I ran r2SCAN+D3(BJ) in GPAW to find the strain along [0001] under uniaxial stress at which GaBSbP (P3m1) reaches a band gap of 0.739 eV. The tolerance was 0.010 eV. I took structures that had already been relaxed with PBEsol. The settings available to me are -4.5, -3, -1.5 and 0 %, and nothing in between.

I started at 0 %. That gives 0.898 eV. Since the first run already used a setting at the end of the range, there was nowhere to go but back. Its value had been too high. I moved to -1.5 %. That run gives 0.837 eV.

Drawing a straight line through the last two points puts the target near -3.9 %. The nearest setting I can use is -4.5 %. It gives 0.642 eV. From the last two runs, a linear estimate gives about -3.0 %. The closest available choice is -3 %. The result there is 0.743 eV. That is within the tolerance, so the search stops here.